Search among crystals that contain nickel for a set density

This memo tracks a search over 12 crystals that contain nickel. Target density: 14.459 g/cm³, within 0.200 g/cm³. Runs use PBE in Quantum ESPRESSO, one crystal at a time.

The table lists the known mean atomic mass of each candidate.

| candidate | structure | mean atomic mass (u) |
|---|---|---|
| Fe7Ni | Im-3m | 56.20 |
| Ni3Pt2 | I4/mmm | 113.25 |
| CsLaNi4As4 | C2/m | 80.63 |
| CoNiRh4S8 | F-43m | 56.12 |
| InCoNi | P6_3/mmc | 77.48 |
| CoNiRuSi6 | P3m1 | 43.02 |
| NiCu4 | C2/m | 62.58 |
| Sr2Cd5Ni5 | P-6m2 | 85.90 |
| Co2NiSi6 | Immm | 38.34 |
| ZnFeNiSn | P4mm | 74.66 |
| La2InNi2 | P4/mbm | 102.01 |
| Al4Co2NiRh | P4/mmm | 48.42 |

Earlier results on crystals that contain nickel are used here. In that group, the density is mostly higher where the mean atomic mass is higher.

Start: Al4Co2NiRh, with a density of 6.561 g/cm³. The result is below target. We move to a higher mean atomic mass and pick Ni3Pt2 (113.25 u). Result: 14.565 g/cm³. This is the crystal in question, and the search is done.